### K2NaAsCl6 (Fm-3m): adjusting pressure to reach a required mean nearest-neighbour distance

At which pressure does the mean nearest-neighbour distance of K2NaAsCl6 (Fm-3m) reach 2.7037 Å, within 0.0040 Å? This is answered by calculations with r2SCAN in VASP. The setting can take only the values 0, 1, 2 and 4 GPa, and each run uses one of these.

Starting at 0 GPa, the calculation gives 2.7301 Å.

The value so far is too high. Since pressure usually brings the atoms closer together, the next setting is 2 GPa, which gives 2.6831 Å.

A linear estimate gives about 1.1 GPa. The next run uses the nearest available setting, 1 GPa, and yields 2.7046 Å.

The target is reached within the tolerance after three runs, and the search ends here.